One candidate at a time, the density of 11 crystals that contain oxygen is calculated with PBEsol in VASP until one comes to 4.987 g/cm³ within 0.100 g/cm³.

The table gives the known mean atomic mass for every candidate.

| candidate | mean atomic mass (u) |
|---|---|
| Ba6TiSiO10 (I-42m) | 59 |
| Al2SnO5 (Pnma) | 32 |
| CdH2O2 (Cm) | 29 |
| AlIn3P2O10 (P1) | 37 |
| LaScAl2O6 (P-3m1) | 33 |
| CuSnO2 (Imma) | 54 |
| Nd2AlGaO6 (R-3) | 48 |
| Zr3HfO8 (Pm-3m) | 48 |
| LaTaTe2O2 (R-3m) | 101 |
| YAgO2 (P6_3/mmc) | 57 |
| LiLaTiNbO6 (F-43m) | 38 |

Earlier results for crystals that contain oxygen show that those with a higher mean atomic mass mostly have a higher density, which guides the choice.

Candidate one is YAgO2: 5.886 g/cm³. That is too high. The next candidate has a lower mean atomic mass: Nd2AlGaO6 (48 u), which gives 7.344 g/cm³. Nd2AlGaO6 runs against the expected trend and moves away from the target. Other factors besides the mean atomic mass play a part. The search continues. As the value is above the target, CdH2O2 is chosen next for its lower mean atomic mass of 29 u. It yields 4.955 g/cm³. This crystal is the one sought, and the search ends.